**Pressure and the mean nearest-neighbour distance of WO3 (ReO3 type)**

The aim was to find the pressure that brings the mean nearest-neighbour distance of WO3 (ReO3 type) to 1.8606 Å, within 0.0020 Å. I calculated it with PBEsol in VASP. Only the settings 0, 5, 10 and 20 GPa are open to calculation here.

My first run was at 0 GPa, and the result is 1.9041 Å. The current value is too high. From physics, pressure usually brings the atoms closer together. The next setting is therefore 5 GPa, and there the value is 1.8918 Å. Drawing a straight line through the last two points puts the target at about 17.7 GPa. At 20 GPa, the closest available setting, the result is 1.8606 Å. The result meets the target of 1.8606 Å within the tolerance, so the search ends after three runs.